There are 12 crystals of space group P2_1 to choose from, and the one wanted has a formation energy of -1.3691 eV/atom, to within 0.0600 eV/atom. Its formation energy is found by calculations with PBEsol in VASP, done for one candidate after another.

Earlier calculations give the volume per atom for every candidate, as shown in the following table.

<table>
<tr><th>candidate</th><th>volume per atom (Å³)</th></tr>
<tr><td>Pt2BiN3</td><td>15.104</td></tr>
<tr><td>GaFe2P</td><td>11.381</td></tr>
<tr><td>InFe2P</td><td>13.540</td></tr>
<tr><td>ScAlInN3</td><td>13.153</td></tr>
<tr><td>Ge4SnPb</td><td>27.315</td></tr>
<tr><td>W2Mo2BP</td><td>13.823</td></tr>
<tr><td>CoRuSi2</td><td>11.872</td></tr>
<tr><td>FeMoSi2</td><td>12.584</td></tr>
<tr><td>Pd2TeSe3</td><td>20.416</td></tr>
<tr><td>CoNiSiGe</td><td>11.553</td></tr>
<tr><td>HfWO4</td><td>10.757</td></tr>
<tr><td>Li2H2SeO5</td><td>11.237</td></tr>
</table>

For crystals of space group P2_1, previous calculations suggest that a larger volume per atom usually goes together with a higher formation energy. The search made use of this trend. For the first candidate, Pt2BiN3, the calculated formation energy is 0.5536 eV/atom. Since the result is above the target, a crystal with a smaller volume per atom is chosen next. This is HfWO4, whose volume per atom is 10.757 Å³, and it gives -2.6464 eV/atom. A straight line through the two latest results points to a volume per atom near 12.492 Å³. The remaining candidate closest to this is FeMoSi2 (12.584 Å³). The calculation yields -0.4389 eV/atom. A linear estimate points to a volume per atom of about 11.814 Å³. Among the remaining crystals, CoRuSi2 is closest (11.872 Å³). For it, -0.6657 eV/atom is found. The value is too high. The next choice is therefore Li2H2SeO5, which has a smaller volume per atom of 11.237 Å³, and its result is -1.3978 eV/atom. The result is within the tolerance, which means this crystal is the answer, found after five runs.